Selecting among crystals of space group R3m by minimum direct gap

Among 13 crystals of space group R3m, one with a minimum direct gap of 1.936 eV, within 0.100 eV, is sought. Calculations use SCAN in GPAW, one candidate per run. Crystal structures were relaxed beforehand with r2SCAN.

Each candidate's mean atomic mass is known in advance:

| candidate | mean atomic mass (u) |
|---|---|
| KBrO3 | 33.4 |
| KNbO3 | 36.0 |
| TiSnPb2O6 | 67.7 |
| SiGe3 | 61.5 |
| LuGaO3 | 58.5 |
| AlInAs2 | 72.9 |
| KNbS3 | 45.6 |
| GaInP2 | 61.6 |
| GeSn3Se4 | 93.1 |
| GaInO3 | 46.5 |
| GaBSbAs | 69.3 |
| KSe3Br | 71.2 |
| KS3Br | 43.0 |

In earlier results for crystals of space group R3m, the mean atomic mass and the minimum direct gap mostly move in opposite directions. A candidate with a higher mean atomic mass is therefore expected to have a smaller minimum direct gap. The first candidate is GaBSbAs, with a minimum direct gap of 1.022 eV. To raise the value, LuGaO3 (mean atomic mass 58.5 u, so lower) is tried: 1.733 eV. GaInO3 follows, chosen for its lower mean atomic mass of 46.5 u. Result: 1.175 eV. GaInO3 does not follow the rule of thumb. Its result moved away from the target, so mean atomic mass alone does not decide. To raise the value, KNbO3 (mean atomic mass 36.0 u, so lower) is tried: 3.740 eV. The last two results, joined by a straight line, point to a mean atomic mass of about 43.4 u. Next is KS3Br (43.0 u): 1.968 eV. KS3Br meets the target with 1.968 eV, after five runs.